For Na3SbO3 (I-43m), the volume per atom is to be brought to 14.2 Å³, within 0.1 Å³, by varying the pressure. Calculations with MACE-MPA-0 in MACE 0.3.16 supply the values. Only the settings 0, 3, 6 and 9 GPa can be computed.

Run one is made at 0 GPa and gives 15.9 Å³.

It is established that pressure lowers the volume per atom. With the value so far too high, the search continues at 6 GPa. The result is 14.2 Å³.

The search ends here, after two runs. The result is within the tolerance.